The task is to find the pressure that brings the elastic constant C13 of AlH3 (R-3c) to 29.0 GPa, within 0.9 GPa. Each run is a PBEsol calculation in VASP 6.6.1. Runs are available only at 0, 1.5, 3, 4.5 and 6 GPa.

The first run, at 0 GPa, gives 19.8 GPa. The search starts at the edge of the range of settings. That first value is already too low. So every remaining candidate lies on one side. Next comes 3 GPa. The result is 28.9 GPa. This falls within the tolerance. No further runs are needed.